This section describes a search among 10 crystals that contain calcium for an effective electron mass of 0.195 mₑ, within a tolerance of 0.010 mₑ. Each candidate was calculated in turn with LAK as implemented in VASP.

The table below gives the band gap for each candidate, as obtained in earlier calculations.

```json
[
  {"candidate": "CaMg2BiP (P3m1)", "band gap (eV)": 0.954},
  {"candidate": "CsCaBr3 (cubic perovskite)", "band gap (eV)": 5.188},
  {"candidate": "K2Ca2BiAs (P4mm)", "band gap (eV)": 1.259},
  {"candidate": "CaAl2C2 (P-3m1)", "band gap (eV)": 1.344},
  {"candidate": "SrCa2SbN (P4/mmm)", "band gap (eV)": 0.487},
  {"candidate": "Sr2CaSbN (P4/mmm)", "band gap (eV)": 0.382},
  {"candidate": "Rb2CaMgF6 (Fm-3m)", "band gap (eV)": 7.866},
  {"candidate": "SrCa2AsBr3 (P4/mmm)", "band gap (eV)": 1.861},
  {"candidate": "Ca2BiSbO6 (C2/m)", "band gap (eV)": 3.059},
  {"candidate": "CaS (rock salt)", "band gap (eV)": 3.137}
]
```

For crystals that contain calcium, earlier results indicate that the effective electron mass is mostly larger where the band gap is larger. The choice of candidates follows this trend.

The search begins with CaS. Its effective electron mass is 0.443 mₑ.

The value lies above the target. A crystal with a smaller band gap is therefore next: Sr2CaSbN, whose band gap is 0.382 eV. It gives 0.157 mₑ.

A linear estimate from the last two results places the target near a band gap of 0.748 eV. The closest remaining candidate is CaMg2BiP, at 0.954 eV, which gives 0.388 mₑ.

From the last two results, a straight line suggests a band gap of about 0.476 eV. The nearest candidate still available is SrCa2SbN, with 0.487 eV, and its result is 0.194 mₑ.

This crystal therefore meets the requirement, and no further candidates need to be calculated.